We run Quantum ESPRESSO with PBEsol at several values of the pressure until the density of Cu3Au (Cu3Au type) lies within 0.1 g/cm³ of 13.4 g/cm³. We restrict the calculations to the settings 0, 4, 8 and 12 GPa, since the setup admits no others.

Starting at 8 GPa, we find 13.1 g/cm³.

So far the value is too low. We know that pressure raises the density. The next run therefore uses 12 GPa and returns 13.4 g/cm³. This lies within the tolerance, and the search ends after two runs.